The aim here is to find the biaxial strain in the (0001) plane at which TiSi2C3 (P3m1) has a band gap of 1.05 eV, within 0.02 eV. The calculations use PBEsol in Quantum ESPRESSO 7.5. The available runs cover -4.5, -3, -1.5 and 0 %, and nothing in between or beyond.

A first calculation at 0 % comes out at 1.16 eV. An extreme setting was tried first. The value there is too high. Only one direction is left open. Setting -1.5 % is run next. It yields 1.06 eV. It is within the tolerance, so the search is done after two runs.